Target minimum direct gap of ZnTe (wurtzite): determination of the biaxial strain in the (11-20) plane

Target: a minimum direct gap of 1.70 eV for ZnTe (wurtzite), within 0.02 eV, set by biaxial strain in the (11-20) plane. Runs use HLE17 in VASP. The structures used here are those relaxed with HSE06. The accessible settings are limited to 0, +1, +2 and +3 %.

At 0 %, the first result is 1.84 eV. Since the first run, at an extreme setting, came out too high, only the settings on one side remain. Setting +1 % follows and gives 1.71 eV. The result is within the tolerance, so the search stops here, after two runs.